We want the pressure at which H4C9N2O (C2/m) has a density of 1.86 g/cm³, give or take 0.01 g/cm³, and find it with r2SCAN+D3(BJ) in the unnamed code. Any answer must be taken from the settings that can actually be run, which are 0, 1, 2 and 4 GPa.

We start at 0 GPa, which gives 1.69 g/cm³. As pressure raises the density, and the result so far is too low, 1 GPa is tried next. It yields 1.78 g/cm³. On a straight line through the two most recent points, the target would be met at about 1.9 GPa. The closest available setting, 2 GPa, gives 1.85 g/cm³. The result lies within the tolerance, which ends the search after three runs.